This page records a search for the biaxial strain in the (001) plane at which the mean nearest-neighbour distance of ZrNbMo2N4 (P2/m) comes to 2.2052 Å, with a tolerance of 0.0010 Å. All runs use PET-OMat-S in UPET. The runs are restricted to -1.5, -0.75, 0, +0.75 and +1.5 %. No other settings can be used.

A first calculation at -1.5 % yields 2.1922 Å.

The value so far is too low. Since stretching a crystal usually moves its atoms apart, the next run moves to 0 %, which gives 2.2049 Å.

That is within the tolerance, and the search is complete.